Our question: at what pressure does the band gap of AlIn5P6 (P-4m2) reach 0.95 eV, within 0.02 eV? We answer it with PBEsol calculations in GPAW. The available settings are 0, 1.5, 3 and 6 GPa. No values in between can be computed here.

The first run is at 0 GPa. It gives 0.90 eV. We started at the extreme setting. The value was too low. So we can only move in one direction, and 3 GPa comes next. It gives 1.12 eV. The runs at 0 GPa and 3 GPa sit on either side of the target. A setting between them is next: 1.5 GPa. It gives 1.01 eV. The search ends without a match. Settings 0 GPa and 1.5 GPa are neighbours, and the target of 0.95 eV falls between their results. Neither result is close enough. The nearer one is 0 GPa, at 0.90 eV. Drawing a straight line between them, we would expect the target at about 0.7 GPa.